**The transverse strain of YbH2 (Pnma) as a function of strain along [100] under uniaxial stress: locating a target value**

We look for the strain along [100] under uniaxial stress that brings the transverse strain of YbH2 (Pnma) to 0.24 %, allowing a tolerance of 0.04 %. The calculations use MACE-MPA-0 in MACE. Calculations are available only at -2, -1, +1 and +2 %, so the answer has to be one of these settings.

We begin at +1 % and obtain -0.21 %.

The value so far is too low. Since a crystal that is stretched in one direction usually shrinks across it, the next setting to try is -1 %, which gives 0.23 %. Since this is within the tolerance of the target value, the search is complete after two runs.